## Selecting crystals that contain indium by Debye temperature

Which of 12 crystals that contain indium has a Debye temperature of 165.4 K, within 4.0 K? The Debye temperature is calculated with PET-OMat-S+D3(BJ) in UPET, one candidate at a time.

Candidates listed with their known mean atomic mass:

```
candidate           mean atomic mass (u)
In2AsP (Cm)                           84
In2Te5 (I4/m)                        124
AlIn2As2P (I-4m2)                     73
AlGaIn4As3P3 (Cm)                     73
ScAlIn2N4 (R3m)                       45
GaIn4Sb3As2 (Cm)                     104
In5AsP4 (I-4)                         77
Al2In4SbAs5 (Cm)                      84
In2GeTe (I-42d)                      107
Al2GaInSbAsP2 (Cm)                    62
In4Sb3P (P-43m)                      107
Al2InSbAs2 (I-4m2)                    73
```

The candidates are crystals that contain indium. Earlier results for crystals that contain indium indicate that a higher mean atomic mass mostly comes with a lower Debye temperature, and this guides which candidate is tried. First candidate: Al2GaInSbAsP2, giving 292.6 K. Too high: the search moves to a higher mean atomic mass, choosing In2AsP (84 u). The result is 257.9 K. This is too high, so a crystal with a higher mean atomic mass is next: GaIn4Sb3As2, with 104 u. It gives 212.0 K. By linear estimate from the last two results, the target lies near a mean atomic mass of 124 u. The closest remaining candidate, In2Te5 at 124 u, gives 165.2 K. The search stops here, since this crystal meets the target. Total: four runs.